Which of 10 crystals of space group Pmmm has a Drude plasma energy of 5.4 eV, within 0.1 eV? The Drude plasma energy is calculated for one candidate at a time with PBEsol in VASP. The table below lists the Fermi velocity of each candidate, taken from previous calculations.

```
candidate	mean Fermi velocity (×10⁵ m/s)
Co2PdPt	3.1
FeNi2Pt	2.6
CoNiMo2	3.6
PtRu3	4.8
TiNbCu2	3.9
CoNiW2	4.0
TiTaCoRu	3.4
TiTaAlRu	3.8
AlCoNiIr	2.5
MnNi2Pt	2.1
```

The selection is guided by a trend seen in earlier results for crystals of space group Pmmm: those with a higher Fermi velocity tend to have a higher Drude plasma energy. The first candidate is PtRu3, with a Drude plasma energy of 8.1 eV. The result is too high, so a crystal with a lower Fermi velocity is taken next: AlCoNiIr, with a Fermi velocity of 2.5 ×10⁵ m/s. It gives 4.9 eV. A linear estimate places the target at a Fermi velocity of about 2.9 ×10⁵ m/s. The closest remaining choice, Co2PdPt with 3.1 ×10⁵ m/s, returns 6.5 eV. A straight line through the last two results puts the target at a Fermi velocity of about 2.7 ×10⁵ m/s. Of the remaining candidates, FeNi2Pt comes closest (2.6 ×10⁵ m/s), and it gives 5.4 eV. With this result inside the tolerance, the crystal is identified and the search stops.